This memo describes a search for the strain along [100] under uniaxial stress at which Sr2CuWO6 (I4/m) has a density of 6.636 g/cm³, with a tolerance of 0.006 g/cm³. The calculations use SevenNet-0 in SevenNet. Calculations are available only at the following settings: -3, -1.5, 0, +1.5 and +3 %.

The starting point is +1.5 %. The result there is 6.619 g/cm³. The value so far is too low. Since stretching a crystal usually lowers its density, the next run uses 0 %, which gives 6.647 g/cm³. The search ends without a setting that satisfies the tolerance. Between the adjacent settings 0 % and +1.5 % the result crosses 6.636 g/cm³, but neither value is close enough. Of the two, 0 % comes closest with 6.647 g/cm³. Interpolating linearly, the target would be reached at about +0.6 %.